The goal was to identify which of 10 crystals of space group P4/mmm that contain chlorine has a band gap of 3.416 eV to within 0.200 eV. For this purpose, the band gap was calculated with LDA in GPAW 26.7.0, one candidate after another. The crystal structures used in these calculations had been relaxed beforehand with PBE.

The table below gives the known mean atomic mass for every candidate.

```json
[
  {"candidate": "Cs3Rb2Cl5", "mean atomic mass (u)": 74.7},
  {"candidate": "NaSnBr2Cl", "mean atomic mass (u)": 67.4},
  {"candidate": "CsBaI2Cl", "mean atomic mass (u)": 111.9},
  {"candidate": "Cs3Tl2Cl5", "mean atomic mass (u)": 98.5},
  {"candidate": "LuY2ClO4", "mean atomic mass (u)": 56.5},
  {"candidate": "Ca6AsPCl6", "mean atomic mass (u)": 39.9},
  {"candidate": "Cs3Ag2Cl5", "mean atomic mass (u)": 79.2},
  {"candidate": "Ca6SbPCl6", "mean atomic mass (u)": 43.3},
  {"candidate": "Cs3K2Cl5", "mean atomic mass (u)": 65.4},
  {"candidate": "K2WCl2F4", "mean atomic mass (u)": 45.4}
]
```

For crystals of space group P4/mmm that contain chlorine, a higher mean atomic mass has mostly been found alongside a larger band gap in earlier results, which informed the order in which candidates were examined.

For the first candidate, K2WCl2F4, we obtain a band gap of 0.000 eV. The value falls short of the target, and we therefore selected Cs3Tl2Cl5, whose mean atomic mass of 98.5 u is higher. Its calculation gives 3.277 eV. This crystal is therefore the one sought, and the search ended after two runs.